For MgZnAl4O8 (F-43m), the share of Al replaced by Sc is to be found at which the shear modulus comes to 71.2 GPa, with a tolerance of 0.9 GPa. The runs are done with SevenNet-l3i5 in SevenNet. No settings other than 25, 50, 75 and 100 % are accessible for the runs.

The first run is made at 50 %, and 77.7 GPa is obtained. This is too high, and with one run it is not yet known which way to go. A second run is made at 100 %, giving 67.8 GPa.

The linear estimate from the last two runs is about 83 %. At 75 %, the closest setting available, 71.7 GPa is obtained. The target of 71.2 GPa is reached within the tolerance. No further settings were tried.

A complete list of the runs described above is given in the following table, in order of execution.

| share replaced (%) | shear modulus (GPa) |
|---|---|
| 50 | 77.7 |
| 100 | 67.8 |
| 75 | 71.7 |